For Al2Ni (I4/mmm), the shear strain between [001] and [100] is varied until the mean nearest-neighbour distance is within 0.0020 Å of 2.5514 Å. The runs use PBE in GPAW 26.7.0. No runs can be made at settings other than 0, +2.25, +4.5 and +6.75 %.

The initial run is at +4.5 %. It gives 2.5384 Å. The result lies below the target. With only one run the trend is unknown, so 0 % is tried next and gives 2.5518 Å.

With this result the target of 2.5514 Å is met within the tolerance, after two runs in total. The exact target of 2.5514 Å lies at about +0.13 % when interpolated between the runs.